**Searching crystals of space group P4/mmm that contain germanium for a wanted elastic constant C11**

The question was which of 10 crystals of space group P4/mmm that contain germanium had an elastic constant C11 of 382.6 GPa, within 10.0 GPa. We calculated the elastic constant C11 one candidate at a time, with PBEsol in GPAW 26.7.0.

The table shows the mean nearest-neighbour distance of the candidates, as found in earlier calculations.

```
candidate   mean nearest-neighbour distance (Å)
Ba3GeSe4                                   3.05
CsGeI2Cl                                   3.01
Ge4Se3S                                    2.72
Ru2SiGe                                    2.55
NiRu2Si2Ge                                 2.50
Mg4SiGe                                    2.74
CsGeI2Br                                   3.07
ZrHfSiGe                                   2.68
CsGeI2F                                    2.84
WMoSi2Ge2                                  2.63
```

We relied on a trend seen in crystals of space group P4/mmm that contain germanium. Where the mean nearest-neighbour distance was larger, the elastic constant C11 was mostly lower. The next candidate was picked on that basis.

1. The first candidate was Ru2SiGe. Its elastic constant C11 came out as 482.1 GPa.
2. Too high. The next candidate needed a larger mean nearest-neighbour distance. ZrHfSiGe had 2.68 Å and gave 188.7 GPa.
3. Fitting a straight line to the last two results gave a mean nearest-neighbour distance of about 2.59 Å. The next run was on WMoSi2Ge2, with 2.63 Å. The value was 387.3 GPa.

The crystal matched the target. We stopped here.